Which biaxial strain in the (010) plane gives Y2Zr3Al3 (Amm2) a volume per atom of 22.70 Å³? A deviation of up to 0.03 Å³ is accepted. The volume per atom is calculated with PBE in VASP. The choice of setting is limited to -2, -1, 0, +1 and +2 %.

We start at 0 % and get 22.55 Å³.

So far the result is too low. We know that stretching a crystal usually gives it more volume. That points to +1 %, which gives 22.71 Å³. With 22.71 Å³, the run at +1 % meets the target of 22.70 Å³. In total, two runs were needed.